Which of 13 crystals that contain tellurium has an extinction coefficient at 193 nm of 1.877, to within 0.020? To answer this, candidates are calculated one after another with HSE06, using VASP.

The band gap of each candidate is known from earlier calculations and is listed below.

| candidate | band gap (eV) |
|---|---|
| Al2TeS2 (I4_1md) | 3.6 |
| Ga2TeS2 (I4_1md) | 3.1 |
| CdCu2SiTe4 (I-42m) | 1.3 |
| Ga2TeSeS (Cc) | 2.8 |
| CdCu2SiTe4 (Aem2) | 1.2 |
| TeO2 (P4_12_12) | 4.2 |
| AlGaTeS2 (Imm2) | 2.9 |
| AlGaTeSeS (Cc) | 2.8 |
| Al3GaTe2Se2S2 (P1) | 2.8 |
| CdCu2SiTe4 (I-4) | 1.4 |
| CdCu2SiTe4 (Ama2) | 1.2 |
| PbTe (NiAs type) | 0.4 |
| AlGaTeS2 (Pmm2) | 3.2 |

The choice among the candidates draws on earlier results for crystals that contain tellurium, in which those with a larger band gap mostly have a lower extinction coefficient at 193 nm.

The search started from Al2TeS2, for which the calculated extinction coefficient at 193 nm is 1.761.

The result lies below the target. Accordingly, AlGaTeS2 (Pmm2) was selected, whose band gap of 3.2 eV is smaller. Its calculation yielded 1.887.

The result matches the target of 1.877, so this is the crystal that was looked for.